The question is which biaxial strain in the (110) plane brings the minimum optical phonon frequency of LuH2 (fluorite) to 971.7 cm⁻¹, within 3.0 cm⁻¹. Calculations with PBEsol in the unnamed code answer it. Runs are available only at -0.75, 0, +0.75 and +1.5 %.

The search begins at 0 %, with a result of 996.7 cm⁻¹.

This is above the target. To find which way to go, a second run follows at +0.75 %. It gives 971.9 cm⁻¹.

The run at +0.75 % meets the target of 971.7 cm⁻¹ with 971.9 cm⁻¹, after two runs.